We want a crystal with a Drude plasma energy of 7.02 eV, within 0.10 eV, from a list of 11 crystals of space group I4/mmm that contain platinum. Method: PBEsol, program: unnamed code, one candidate per run.

Earlier calculations give the Fermi velocity for all candidates, collected in this table.

\begin{tabular}{lr}
\hline
candidate & mean Fermi velocity (×10⁵ m/s) \\
\hline
Pt2Sn & 10.46 \\
AuPt3 & 3.19 \\
CuPt3 & 2.61 \\
Cu2AgPt & 8.68 \\
NiCu2Pt & 3.16 \\
AgPt3 & 2.85 \\
PtRhIr2 & 4.51 \\
PdPt3 & 3.27 \\
Cu2Pt & 7.83 \\
PtRh3 & 4.11 \\
Ta2PtRu & 5.72 \\
\hline
\end{tabular}

The choice is guided by earlier results for crystals of space group I4/mmm that contain platinum, where a higher Fermi velocity mostly came with a higher Drude plasma energy.

1. Starting with AuPt3: 5.94 eV.
2. That falls short. Trying a higher Fermi velocity with Ta2PtRu (5.72 ×10⁵ m/s) gives 6.31 eV.
3. Too low, so we chose Cu2Pt, with a higher Fermi velocity of 7.83 ×10⁵ m/s. It gives 7.08 eV.

Cu2Pt meets the target with 7.08 eV, after three runs.